Calculations with LDA, carried out in CP2K, are used to find the pressure that brings the lattice parameter c of ZrMoN2 (P-3m1) to 5.7677 Å, within 0.0010 Å. Calculations are available only at the following settings: 0, 2.5, 5 and 7.5 GPa.

Starting at 7.5 GPa yields 5.7500 Å.

At this point the value is too low. From physics, pressure usually shortens the lattice parameters, so 5 GPa comes next, with a result of 5.7588 Å.

The last two runs, joined by a straight line, point to roughly 2.5 GPa. 2.5 GPa is the closest setting available and yields 5.7680 Å.

Here the result is close enough to 5.7677 Å to fall within the tolerance, which ends the search.